Biaxial strain in the (0001) plane required for a chosen band gap in Ga4SeS3 (P3m1)

At what biaxial strain in the (0001) plane does the band gap of Ga4SeS3 (P3m1) reach 1.10 eV, within 0.03 eV? We answer this with PBE+D3(BJ) calculations in GPAW. Calculations can only be run at the following settings: -0.75, 0, +0.75 and +1.5 %.

Starting at -0.75 %, we obtain 1.48 eV. Starting from an extreme setting gave a value above the target. That leaves only the settings on one side, and 0 % comes next, at 1.33 eV. A straight line through the last two runs reaches the target at about +1.15 %. The nearest available setting is +1.5 %, which gives 1.00 eV. From the last two runs, a linear estimate gives roughly +1.05 %. The run at +0.75 %, the closest available, yields 1.16 eV. No setting meets the tolerance. The target of 1.10 eV lies between the results for the neighbouring settings +0.75 % and +1.5 %, but neither is close enough. The closer is +0.75 %, at 1.16 eV. A straight line between the two results reaches the target at about +1.03 %.